Our aim was to find a candidate among 14 crystals that contain aluminium with a volume per atom within 0.500 Å³ of 14.581 Å³. The calculations were done one crystal at a time in VASP with LDA. The table below lists the mean atomic mass of each candidate, which we already know.

```
candidate,mean atomic mass (u)
AlBSb2 (P-4m2),70.33
SrAl2PbO6 (R32),44.48
Lu2ScAlO6 (P-6m2),51.79
Li3AlGa2O6 (C2/m),23.60
Al3Ga5Sb3As2N3 (P3m1),61.67
Sc4AlN5 (C2/m),27.68
Ti4TaAl9Mo2 (Pmmm),50.45
Al5W (P6_322),53.12
AlAg2Sn (P-6m2),90.36
AlGa2Sb4As (P-4m2),91.05
VAlO4 (Cmcm),23.65
NbAlN2 (R-3m),36.98
Al3Pd2 (P-3m1),58.76
Al3In2CuO8 (Cm),35.87
```

To pick candidates, we used a trend from earlier results for crystals that contain aluminium. There, a higher mean atomic mass mostly comes with a larger volume per atom. The first candidate is NbAlN2, and its volume per atom comes out as 9.238 Å³. The value is below the target, so we picked Al3Pd2, which has a higher mean atomic mass (58.76 u). Its result is 15.464 Å³. The linear estimate from the last two results is a mean atomic mass of about 55.67 u. We chose Al5W, the nearest of those left at 53.12 u, and got 14.888 Å³. This matches 14.581 Å³ within the tolerance, so the search is over.